At which biaxial strain in the (001) plane does the minimum direct gap of InP (zinc blende) come to 0.769 eV, within 0.003 eV? The question was answered with PBEsol+D3(BJ) calculations carried out in SIESTA 5.4.2. Runs are available at -1, -0.5, 0, +0.5 and +1 % and at no other settings, which means the setting in question can only be one of these.

The search begins at 0 %, where the result is 0.752 eV.

As the result is too low and the direction of change is not yet known, the next run is placed at -1 %, which yields 0.768 eV.

This satisfies the tolerance, and the search is complete.